Among 8 crystals that contain indium, one is sought whose effective hole mass equals 0.307 mₑ to within 0.020 mₑ. Candidates are calculated in turn with PBEsol+D3, using GPAW. Structural relaxation preceded these calculations and was carried out with PBEsol. Listed below is the band gap of each candidate, as found in earlier calculations.

| candidate | band gap (eV) |
|---|---|
| In2SeS (Pmn2_1) | 0.5 |
| LiInSe2 (Pna2_1) | 1.7 |
| Ga3InP4 (P-4m2) | 1.3 |
| Al2GaInN4 (P3m1) | 1.2 |
| Al2InAsP2 (P3m1) | 1.3 |
| Al3InP4 (P-4m2) | 1.4 |
| Al7InN8 (Cm) | 2.6 |
| AlGaInAs3 (Imm2) | 0.5 |

For crystals that contain indium, previous results indicate that the effective hole mass is mostly larger where the band gap is larger. The choice of the next candidate is based on this trend.

The search begins with Al7InN8. Its effective hole mass is calculated to be 0.944 mₑ. This is too high, so a crystal with a smaller band gap is taken next: Al2GaInN4, whose band gap is 1.2 eV. It gives 0.653 mₑ. As the result exceeds the target, the next candidate should have a smaller band gap. In2SeS, with 0.5 eV, gives 0.288 mₑ. Since this result is within the tolerance, the crystal in question is the one looked for.